Calculations with LDA (SIESTA) are used to find the biaxial strain in the (001) plane that brings the density of AlGa2InSb4 (Pmm2) to 5.45 g/cm³, within 0.01 g/cm³. Calculations are available only at the following settings: -2.4, -1.6, -0.8 and 0 %.

The first setting, 0 %, yields 5.37 g/cm³. The result so far is too low. Given that stretching a crystal usually lowers its density, −1.6 % is chosen next and yields 5.46 g/cm³.

As this is within tolerance of the target value, no further runs are needed. The interpolated setting for exactly 5.45 g/cm³ is about −1.422 %.